Which of 10 crystals of space group Pmmm has a shear modulus of 23.1 GPa, within 2.0 GPa? I calculate the shear modulus with MACE-MPA-0 in MACE, one candidate at a time.

The table shows the mean nearest-neighbour distance of the candidates, taken from earlier calculations.

| candidate | mean nearest-neighbour distance (Å) |
|---|---|
| TaGaNi3Cu3 | 2.5455 |
| CoNiCu2 | 2.4858 |
| HfNb3O8 | 2.0597 |
| Y2PBrCl2 | 2.7568 |
| Cd4TeSe2S | 2.8161 |
| CdCoO2 | 2.1734 |
| LiLaCdP2 | 2.6239 |
| TaAlB4 | 1.9566 |
| Zn2NiPt | 2.6021 |
| VMn3O8 | 1.9249 |

I choose the next candidate using a trend from earlier results: in crystals of space group Pmmm, a larger mean nearest-neighbour distance mostly comes with a lower shear modulus.

1. I start with LiLaCdP2, whose shear modulus comes out as 26.5 GPa.
2. The result lies above the target. Next I take Y2PBrCl2, with a larger mean nearest-neighbour distance of 2.7568 Å, and obtain 27.2 GPa.
3. For Y2PBrCl2 the result went against the rule of thumb and away from the target. This tells me that more than the mean nearest-neighbour distance matters, and I go on with the search. To bring the value down, I go to a crystal with a larger mean nearest-neighbour distance: Cd4TeSe2S (2.8161 Å). It gives 23.0 GPa.

This is the crystal I was looking for, so the search ends here.